At which pressure does the Fermi velocity of AlGa (P4/mmm) come to 14.967 ×10⁵ m/s, within 0.030 ×10⁵ m/s? Calculations with PBEsol in Elk 10.4.9 are used to answer this. All structures had previously been relaxed with PBE. The available settings are limited to 0, 2, 4, 6 and 8 GPa.

At 4 GPa, the first calculation gives 14.793 ×10⁵ m/s. The result lies below the target. With only one run the trend is unknown, so 2 GPa is tried next and gives 14.645 ×10⁵ m/s.

A linear estimate based on the last two runs gives roughly 6.4 GPa. The next run uses 6 GPa, nearest to that, and yields 14.971 ×10⁵ m/s. With this result the target of 14.967 ×10⁵ m/s is met within the tolerance, after three runs in total.